The search covers 12 crystals of space group Cmm2, looking for an effective hole mass of 1.650 mₑ give or take 0.080 mₑ. Each candidate is calculated in turn, with PBE in VASP 6.6.1.

Earlier calculations give the band gap of each candidate, as listed below.

| candidate | band gap (eV) |
|---|---|
| ZrGeSn2O8 | 1.594 |
| SrZrAg2Se4 | 0.993 |
| YAlGa2N4 | 1.566 |
| ScAlGa2N4 | 1.409 |
| NbCu3Se2S2 | 1.459 |
| Hf2TiSiO8 | 2.101 |
| Mg2ZnCdTe2Se2 | 1.250 |
| Zr2SiGeO8 | 2.467 |
| NbAu3Se2S2 | 0.429 |
| ZnCd3Te2Se2 | 0.452 |
| MgZn2CdSe2S2 | 1.435 |
| ZrHf2SiO8 | 2.610 |

Among crystals of space group Cmm2, a larger band gap has mostly gone with a larger effective hole mass in earlier results. The search uses this as a guide, within crystals of space group Cmm2.

1. The search starts with Mg2ZnCdTe2Se2, whose effective hole mass comes out at 0.315 mₑ.
2. Since the value is too low, Zr2SiGeO8 is chosen for its larger band gap of 2.467 eV. Its result is 2.169 mₑ.
3. A straight line through the last two results puts the target at a band gap of about 2.126 eV. Of those left, Hf2TiSiO8 comes nearest (2.101 eV) and gives 2.411 mₑ.
4. Against the rule of thumb, Hf2TiSiO8 ends up further from the target. Clearly band gap is not the only factor. The search goes on. Since the value is too high, NbCu3Se2S2 is chosen for its smaller band gap of 1.459 eV. Its result is 0.690 mₑ.
5. Linear estimate from the last two results: a band gap of about 1.817 eV. The closest remaining candidate is ZrGeSn2O8, at 1.594 eV. It gives 1.677 mₑ.

That result meets the target of 1.650 mₑ, and the search stops after five runs.